We search for the pressure that brings the mean nearest-neighbour distance of MgSnO2 (P4mm) to 2.093 Å, within 0.001 Å, using PBE+D3(BJ) calculations in VASP 6.6.1. Calculations are available only at 0, 2, 4 and 6 GPa.

Starting at 6 GPa, the result is 2.080 Å. Because pressure usually brings the atoms closer together, a value that is too low points to the next setting, 2 GPa. It gives 2.093 Å. This lies within the tolerance, and the search is complete.